This section determines the biaxial strain in the (0001) plane that brings the lattice thermal conductivity at 300 K of AlGa2N3 (P3m1) to 111.0 W/(m K) within 2.0 W/(m K). The calculations use PET-OMAD-S in UPET. Our calculations admit no settings other than -1, 0, +1 and +2 %.

We start the search at -1 %, which gives 131.8 W/(m K).

An extreme setting starts the search, and its result exceeds the target. This leaves candidates on one side only. Among them, +1 % comes next and gives 109.8 W/(m K).

This meets the target 111.0 W/(m K) within the tolerance and ends the search after two runs.

To reach exactly 111.0 W/(m K), interpolation between the runs suggests about +0.89 %.